This search looks for the biaxial strain in the (001) plane that brings the volume per atom of CoNi4Si10 (Immm) to 13.25 Å³ within 0.04 Å³. All runs use PBEsol in VASP 6.6.1. The available settings were limited to -2.4, -1.2, 0, +1.2 and +2.4 %.

With the setting at 0 %, the first result is 12.85 Å³. The value so far is too low. Since stretching a crystal usually gives it more volume, the next setting is +1.2 %, which gives 13.04 Å³. The last two runs, joined by a straight line, point to about +2.5 %. The run is made at +2.4 %, the nearest available setting, with a result of 13.22 Å³. With this value inside the tolerance, the search stops after three runs.